We want to find the pressure at which Ga2In6Te7S (Amm2) has a lattice parameter c of 11.6328 Å, to within 0.0300 Å, using TPSS in VASP 6.6.1. Runs are only possible at the following settings: 0, 1, 2 and 3 GPa.

Starting from 0 GPa, the result is 11.8768 Å.

Our current value is too high. Physics points the way here: pressure usually shortens the lattice parameters. Following that, we moved to 2 GPa and obtained 11.4756 Å.

Drawing a straight line through the last two results puts the target near 1.2 GPa, so we run at 1 GPa, the closest setting available, and get 11.6402 Å.

The result is within the tolerance, which completes the search after three runs.